## Tuning the density of BaSrTi2O6 (Amm2) by strain along [001] under uniaxial stress

The task is to locate the strain along [001] under uniaxial stress at which BaSrTi2O6 (Amm2) reaches a density of 5.370 g/cm³, with a tolerance of 0.004 g/cm³. Calculations were done with PBE in VASP. Only the following settings can be checked: -1.5, -0.75, 0, +0.75 and +1.5 %.

Run 1 was made at 0 % and gave 5.349 g/cm³. Current result: too low. It is known that stretching a crystal usually lowers its density. That points to -0.75 %, which gives 5.372 g/cm³. That is within tolerance of the target, so the search stops here. Between the runs, interpolation puts exactly 5.370 g/cm³ at about -0.685 %.